**Search for a given formation energy among crystals that contain titanium**

To find which of 11 crystals that contain titanium came to a formation energy of −1.95 eV/atom, within 0.06 eV/atom, candidates were calculated singly in VASP with PBEsol.

Earlier calculations had given the mean nearest-neighbour distance for each candidate, listed in the table below.

```
candidate,structure,mean nearest-neighbour distance (Å)
LuTiGe,P4/nmm,2.7737
TiNb3N4,Pm-3m,2.1709
Ti6AlSn,P-3m1,2.8286
TiNbCl6,Fm-3m,2.3705
TiNi,P4/mmm,2.5700
Ti3Pd2,I4/mmm,2.6419
ZrHfTi2Si8,Cm,2.5208
TiCrB3,Cmcm,1.9354
SrTiBi2O6,R32,2.0594
TiMn2,P6_3/mmc,2.4405
Zr2TiN3,P2/m,2.1909
```

Among crystals that contain titanium, a larger mean nearest-neighbour distance had mostly gone with a higher formation energy in earlier results. The choice was guided by this. For the first candidate, Ti6AlSn, the result was −0.32 eV/atom. To bring the value down, SrTiBi2O6 was calculated next, its mean nearest-neighbour distance being 2.0594 Å and thus smaller. The result was −1.95 eV/atom. This was the crystal sought, and the search ended after two runs.